At which share of Si replaced by Sn does the band gap of Si5GeN8 (Pm) come to 5.5 eV, within 0.2 eV? We answer this with calculations using HSE06@PBE in GPAW 26.7.0. We first relax all structures with PBEsol and then run the calculations on them. We restrict the calculations to the settings 0, 40, 60, 80 and 100 %, since the setup admits no others.

We begin with a run at 40 %. It gives 3.4 eV. The result falls short of the target. We test 60 % to learn which way the value moves and get 2.7 eV. We turn back and try 0 % instead. The result is 5.6 eV. The result meets the target of 5.5 eV within the tolerance, so the search stops here. Between the runs, linear interpolation puts the exact value of 5.5 eV near 1.8 %.

The table that follows gives the complete list of runs, ordered as we perform them.

```
share replaced (%)  band gap (eV)
40                            3.4
60                            2.7
0                             5.6
```